Our target is a lattice parameter c of 4.9119 Å for TiSi (Pnma), with a tolerance of 0.0040 Å. The setting we vary is the pressure, and each run uses PBEsol in VASP. In this workflow the setting can take the values 0, 2.5, 5 and 7.5 GPa and nothing in between.

We start at 0 GPa and obtain 4.9642 Å. So far the result is too high, and pressure usually shortens the lattice parameters. The search therefore moves to 5 GPa, on the side that corrects this, and obtains 4.9194 Å. We moved in the right direction but are not there yet. Going further, to 7.5 GPa, gives 4.8991 Å. The search ends without a setting inside the tolerance. The target of 4.9119 Å falls between the results of 5 GPa and 7.5 GPa, two neighbouring settings, but neither lands close enough. The better of them is 5 GPa, at 4.9194 Å. Linear interpolation between the two results gives about 5.9 GPa for the target.

Here is the full list of runs, kept in the same order as they were made.

```
pressure (GPa)	c (Å)
0	4.9642
5	4.9194
7.5	4.8991
```